This search finds the uniaxial strain along z that brings the volume per atom of CdIn2Te4 (I-4) to 33.59 Å³, with a tolerance of 0.05 Å³. All runs were done with PBEsol in the unnamed plane-wave code. Only the settings -3, -2.25, -1.5, -0.75 and 0 % can be used here, so any value in between has to be judged from these runs.

At -1.5 %, the result is 33.96 Å³. At this point the result is too high. It is known that stretching a crystal usually gives it more volume. Following that, the next run uses -2.25 %, and the value there is 33.70 Å³. Since the last step moved toward the target without reaching it, we go further, to -3 %, and obtain 33.44 Å³. This search finds no acceptable setting. The results for the adjacent settings -3 % and -2.25 % lie on either side of 33.59 Å³, and both fall outside the tolerance. -2.25 % is closer, with 33.70 Å³. By linear interpolation, the target corresponds to roughly -2.57 %.